# Target elastic constant C12 in crystals of three elements

The task is to identify which of 12 crystals of three elements has an elastic constant C12 within 6.00 GPa of 187.60 GPa, calculating the elastic constant C12 with SevenNet-0 in SevenNet for one candidate at a time.

Earlier calculations already provide the volume per atom for each candidate. These values are:

```
candidate          volume per atom (Å³)
Hf3MoN4 (P-6m2)                    11.3
CoNiCu2 (I-4m2)                    11.4
CaV2O6 (Fm-3m)                     11.8
V4FeS8 (F-43m)                     17.0
Zr2GeO6 (P-3m1)                    10.8
HfPtBi (I4mm)                      23.1
LaGaCd (P-6m2)                     25.5
SrReF6 (R-3m)                      14.2
TiZnO3 (R-3c)                      10.6
LiInO (P4/mmm)                     13.9
TaW2Mo (F-43m)                     16.5
MgPd2Sn2 (P4/nmm)                  21.3
```

The search draws on a trend seen earlier for crystals of three elements: a larger volume per atom mostly comes with a lower elastic constant C12. The first candidate is CoNiCu2, with an elastic constant C12 of 146.12 GPa. That is too low, so a crystal with a smaller volume per atom comes next: TiZnO3, with a volume per atom of 10.6 Å³. It gives 186.01 GPa. This crystal fits the requirement within the tolerance, which completes the search after two runs.